The band gap of InBi3Se3S3 (R3m) depends on the biaxial strain in the (001) plane. We look for the biaxial strain in the (001) plane that gives 0.57 eV, within 0.01 eV. For this we run LDA calculations in SIESTA 5.4.2. Structure relaxation was done separately, with PBE+D3(BJ). The calculations can be done only at -2, -1, 0, +1 and +2 %.

The first run is at 0 %. It gives 0.41 eV.

Too low so far. A single run cannot show the direction. We therefore try -2 %, which gives 0.57 eV. The value lies within the tolerance. We stop after two runs.